This search looks through 11 crystals of space group Fm-3m for a minimum direct gap of 2.23 eV, within 0.04 eV. I ran WC calculations in SIESTA for one candidate after another. The geometries come from a prior relaxation with PBE. I list the candidates with their mean atomic mass, which was available before the search.

\begin{tabular}{lr}
\hline
candidate & mean atomic mass (u) \\
\hline
BaSrTi2O6 & 41.7 \\
Mg2HfTiO6 & 37.1 \\
Ba2HfTiO6 & 59.7 \\
Ba2ZnMoO6 & 53.2 \\
K2YAuCl6 & 57.7 \\
Cs2ScCuI6 & 113.6 \\
Ba2ZrTiO6 & 51.0 \\
Rb2YAuCl6 & 67.0 \\
Na2YAuCl6 & 54.5 \\
HfTiPb2O6 & 73.7 \\
Cs2YAuCl6 & 76.4 \\
\hline
\end{tabular}

Among crystals of space group Fm-3m, earlier results indicate that a higher mean atomic mass usually comes with a larger minimum direct gap. This tells me which candidate to try.

I began with Rb2YAuCl6, whose minimum direct gap I calculated as 2.73 eV. The result is above the target. Next came BaSrTi2O6, with a lower mean atomic mass of 41.7 u, which gave 1.70 eV. By a linear estimate from the last two results, the target corresponds to a mean atomic mass near 54.7 u. The closest candidate left is Na2YAuCl6, at 54.5 u. It gave 2.65 eV. The two latest results, joined by a straight line, point to a mean atomic mass of roughly 48.8 u. I chose Ba2ZrTiO6, whose mean atomic mass of 51.0 u is closest, and got 2.21 eV. This crystal is the one I was looking for.